# Finding the thickness of a film with (110) faces that gives CdS (zinc blende) the wanted minimum direct gap

Let's find which thickness of a film with (110) faces brings the minimum direct gap of CdS (zinc blende) to 1.354 eV, within 0.040 eV. The calculations use PBE in GPAW. The set of possible runs is limited to 4.2, 8.4, 12.5 and 16.7 Å.

So first we try 8.4 Å. That gives 1.658 eV.
We're above the target, and from one run we can't see which way to go. The next run, at 16.7 Å, gives 1.367 eV.
Since this is within the tolerance of the target value, there is no need for another run.